This section determines, by PBE calculations in GPAW, the shear strain between [001] and [100] for which the mean nearest-neighbour distance of TaCo2Mo (Cmmm) is 2.649 Å, within 0.001 Å. Results may be obtained at 0, +1.2, +2.4 and +3.6 %, but not at intermediate or other settings.

The search begins at 0 %, where the result is 2.657 Å. At the limit of the range the value obtained was higher than required. The search therefore moves inward to +2.4 %, for which the calculation gives 2.641 Å. Drawing a straight line through the two latest results gives about +1.2 % for the target. The run is made at +1.2 %, the nearest available setting, and yields 2.649 Å. This result lies within the tolerance, and the search ended.